The goal is a mean nearest-neighbour distance of 1.837 Å for W3MoO12 (I4mm), within 0.001 Å. We vary the biaxial strain in the (001) plane and calculate with PBEsol in VASP. Calculations are available only at -0.5, 0, +0.5 and +1 %.

A first run at 0 % yields 1.826 Å. Because stretching a crystal usually moves its atoms apart, a result that is too low points to +1 %. That setting gives 1.837 Å. The tolerance is met, and the search ends here.